**Looking through crystals that contain caesium for a given mean nearest-neighbour distance**

I am looking for a crystal among 13 crystals that contain caesium whose mean nearest-neighbour distance is 3.0144 Å, within 0.0400 Å. Each candidate is calculated in turn with SCAN in VASP.

The candidates and their known mean atomic masses are:

| candidate | structure | mean atomic mass (u) |
|---|---|---|
| CsHgF3 | cubic perovskite | 78 |
| CsSnI2Br | P4/mmm | 117 |
| CsCdF3 | cubic perovskite | 60 |
| Cs2O | Pnma | 94 |
| Cs2AuSbCl6 | Fm-3m | 80 |
| Cs2PtF6 | P-3m1 | 64 |
| CsHgCl3 | cubic perovskite | 88 |
| CsHgBr3 | cubic perovskite | 115 |
| Cs2Pb2IBr5 | I4/mmm | 121 |
| CsCaCl3 | cubic perovskite | 56 |
| CsZnF3 | cubic perovskite | 51 |
| Cs2AgSbCl6 | Fm-3m | 71 |
| CsSnI3 | cubic perovskite | 126 |

For crystals that contain caesium, earlier results suggest that a higher mean atomic mass mostly goes with a larger mean nearest-neighbour distance, and the choice of candidates follows this.

CsSnI2Br is calculated first and gives 3.2596 Å. Too high, so I pick Cs2O, whose mean atomic mass is lower at 94 u. Its result is 2.7355 Å. A straight line through the last two results puts the target at a mean atomic mass of about 106 u. Of those left, CsHgBr3 comes nearest (115 u). It gives 3.0268 Å. With this, the crystal that meets the target of 3.0144 Å is found, and the search ends.